For GaCu2Ir (Heusler), which pressure brings the change in volume per atom to -4.0 %, within 0.3 %? We calculate it with LDA, using SIESTA. The available runs are at 5, 10, 15 and 20 GPa only.

We start at 20 GPa and get -7.2 %. The first run used a setting at the end of the range. Its result was too low. Only settings on one side remain. The next run uses 15 GPa. It gives -5.6 %.

Drawing a line through the last two points puts the target near 10.0 GPa. We take 10 GPa, the closest option, and get -4.0 %. That lands within the tolerance around the target -4.0 %, and we stop.

The table below lists every run described above, in the order they were made.

```
pressure (GPa)  change in volume (%)
20                              -7.2
15                              -5.6
10                              -4.0
```